We look for the biaxial strain in its plane that brings the band gap of ZrSeS (single layer) to 0.679 eV, allowing a deviation of 0.020 eV. Each run uses vdW-DF-C09 in SIESTA. Keep in mind that the crystal can be computed at -1.6, -0.8, 0, +0.8 and +1.6 % only.

A first run is made at 0 %, and it gives 0.588 eV. The value is below the target. With only one run, the direction is not yet known, so we try −0.8 % as well and obtain 0.485 eV. From a straight line through the two latest points, the target should be near +0.71 %. At +0.8 %, the nearest possible setting, we get 0.688 eV. This is within the tolerance of the target, so the search ends here.